# Screening crystals of the ReO3 type for a target density

Goal: find which of 9 crystals of the ReO3 type has a density of 4.8 g/cm³, within 0.3 g/cm³. We calculate the density one candidate at a time with LDA in VASP 6.6.1. For guidance we list the known mean atomic mass of each candidate:

| candidate | mean atomic mass (u) |
|---|---|
| Ti3Sn | 66 |
| SrCd3 | 106 |
| Au3Pd | 174 |
| WS3 | 70 |
| WO3 | 58 |
| AgPt3 | 173 |
| ScF3 | 25 |
| TaF3 | 59 |
| NaCa3 | 36 |

Among crystals of the ReO3 type, a higher mean atomic mass mostly goes with a higher density, according to earlier results. The search uses this to pick candidates.

1. AgPt3 goes first, with a density of 10.3 g/cm³.
2. Above target, so a lower mean atomic mass is next: WS3 (70 u) gives 4.7 g/cm³.

This is the crystal we want, and the search ends.